# Search among crystals of space group Amm2 for a target effective hole mass

The question addressed was which of 13 crystals of space group Amm2 would have an effective hole mass of 0.8 mₑ with a tolerance of 0.1 mₑ. Calculations with r2SCAN in the unnamed code were performed on one candidate at a time. The table below gives the minimum direct gap of every candidate, as known from previous calculations.

```
candidate,minimum direct gap (eV)
RbLuTi2O6,3.284
NaLaZr2O6,4.216
NbGaPb2O6,2.553
ScTaPb2O6,3.355
Hf3SnO8,3.750
GeP2H5CI3,1.521
BaCaTi2O6,2.916
NaLuTi2O6,3.314
KScHf2O6,4.193
Al2In2SbP3,1.000
KLuTi2O6,3.237
SiPN3,2.110
CsLaZr2O6,3.813
```

Among crystals of space group Amm2, a larger minimum direct gap had been found mostly to go with a larger effective hole mass in earlier results. The search made use of this trend.

1. Starting with Al2In2SbP3, the calculation gave 0.2 mₑ.
2. The value lay below the target, so the search moved to a larger minimum direct gap. For SiPN3, with 2.110 eV, the calculation gave 0.7 mₑ.

With this result the search was complete, as the crystal met the target.